**Finding a crystal with the wanted effective electron mass among crystals that contain zinc**

Which of 12 crystals that contain zinc has an effective electron mass of 0.17 mₑ, within 0.01 mₑ? We calculate the effective electron mass one candidate at a time with r2SCAN+D3(BJ) in the unnamed plane-wave code.

The table below lists the minimum direct gap for each candidate, taken from earlier calculations.

```
candidate          minimum direct gap (eV)
Zn2GeSnAs4 (I-4)                       0.6
Zn5CdTe5Se (P3m1)                      0.9
Zn2SiO4 (Pbam)                         3.2
NaScZn4N4 (P2/m)                       1.3
Zn3AlInO6 (R3m)                        1.9
HfZnO3 (R-3)                           4.9
Zn2AlCuS4 (I-42m)                      2.3
Zn3TeS2 (I-4m2)                        1.7
Mg3Zn2O5 (R-3m)                        3.8
Zn4Hg4SeS7 (P3m1)                      0.5
ZnGa2SiO6 (I4/m)                       1.5
HfZnF6 (R-3)                           7.4
```

Past results for crystals that contain zinc point the way: a larger minimum direct gap has mostly come with a larger effective electron mass, and the choice follows from that. Our first calculation is for Zn5CdTe5Se and gives 0.15 mₑ. Below the target. ZnGa2SiO6 has a larger minimum direct gap, 1.5 eV, and gives 0.31 mₑ. Drawing a straight line through the last two points, the target should sit at a minimum direct gap near 1.0 eV. The closest remaining candidate is NaScZn4N4 at 1.3 eV, which gives 0.18 mₑ. That matches the target of 0.17 mₑ, and the search ends after three runs.